**Determination of the biaxial strain in the (11-20) plane at which Sc3GaO6 (R3) attains a target in-plane stress**

Target: an in-plane stress of -10.64 GPa (tolerance 0.90 GPa) for Sc3GaO6 (R3), adjusted through the biaxial strain in the (11-20) plane. Method: r2SCAN, VASP. Within this data set, the setting takes the values -3, -1.5, +1.5 and +3 % only.

The search starts at -1.5 %, with a result of -4.76 GPa.

Because more stretching needs more tensile stress and the present value is too high, setting -3 % was taken next. It gave -10.02 GPa. With this result inside the tolerance, the search is complete. It required two runs.